## A search through crystals of space group P3m1 that contain selenium for a specific minimum direct gap

The question is which of 11 crystals of space group P3m1 that contain selenium has a minimum direct gap of 0.652 eV, within 0.020 eV. The minimum direct gap is calculated with rev-vdW-DF2 in CP2K, one candidate at a time.

The formation energy of every candidate is available from previous calculations, listed below.

\begin{tabular}{lr}
\hline
candidate & formation energy (eV/atom) \\
\hline
W2Mo2Te5Se3 & -0.223 \\
ScGe2SbSe5 & -0.685 \\
W4TeSe4S3 & -0.614 \\
Zn2Cd2SeS3 & -0.753 \\
ZrSn2Se3S3 & -0.737 \\
Mo4Se5S3 & -0.782 \\
WMoSe3S & -0.699 \\
Sn2Se3S & -0.332 \\
Hf4Se7S & -1.440 \\
WMo3Te6Se2 & -0.249 \\
GeBi3SbSe7 & -0.351 \\
\hline
\end{tabular}

What helps in picking candidates is that, for crystals of space group P3m1 that contain selenium, earlier results mostly pair a higher formation energy with a smaller minimum direct gap.

For WMo3Te6Se2, the first one tried, the minimum direct gap is 0.915 eV.

The result is above the target, so I moved to a crystal with a higher formation energy, namely W2Mo2Te5Se3 (-0.223 eV/atom). That gives 0.660 eV.

So this crystal is the one, found after two runs.